# Log: screening crystals of space group Cmmm by volume per atom

I am searching 12 crystals of space group Cmmm for a volume per atom of 11.6 Å³, within 0.2 Å³, calculating one candidate at a time with SevenNet-l3i5+D3(BJ) in SevenNet 0.13.0.

The mean atomic mass is already known for every candidate and is listed below.

\begin{tabular}{lr}
\hline
candidate & mean atomic mass (u) \\
\hline
SiGeSn2O8 & 38.8 \\
HfSiO4 & 45.1 \\
RbHf2AlS4O2 & 63.0 \\
TiGeO4 & 30.7 \\
TiSnO4 & 38.4 \\
TiSiO4 & 23.3 \\
SiGeO4 & 27.5 \\
HfTi2Pb3O9 & 69.3 \\
HfTiO4 & 48.4 \\
Si3SnO8 & 27.6 \\
GePbO4 & 57.3 \\
Mg3ZnO4 & 25.3 \\
\hline
\end{tabular}

Among crystals of space group Cmmm, a higher mean atomic mass has mostly gone with a larger volume per atom in earlier results, so I let that guide the choice.

Candidate 1 is TiGeO4. Result: 10.0 Å³. To bring the value up I chose TiSnO4, whose mean atomic mass of 38.4 u is higher. Its result is 11.5 Å³. Good enough: this crystal meets the target, and it took two runs.